Here is how I searched 10 crystals of space group P2/m for a formation energy of −0.6049 eV/atom, within 0.0300 eV/atom. The runs used PBE in GPAW 26.7.0, one candidate at a time. Each candidate's mean atomic mass was already available:

```
candidate  mean atomic mass (u)
TiAl4Mo                    42.0
MgGaSe2I                   75.8
TiNb7                      87.3
Na5AgF6                    28.1
RuW3                      163.1
AlNiCu2                    53.2
TiTaNb2C4                  57.8
TiMo2N3                    47.0
Fe2CoPt                    91.4
Sn6Se5S                    94.9
```

Earlier results for crystals of space group P2/m show that those with a higher mean atomic mass mostly have a higher formation energy. I used that to pick the next candidate.

1. I started with Na5AgF6, which gave −2.4035 eV/atom.
2. Too low. Next was Fe2CoPt, with a higher mean atomic mass of 91.4 u. The result was −0.0356 eV/atom.
3. The last two results, on a straight line, call for a mean atomic mass near 76.2 u. Among the remaining crystals, MgGaSe2I is closest with 75.8 u. Its result was −0.5917 eV/atom.

This one fits, so I stopped here.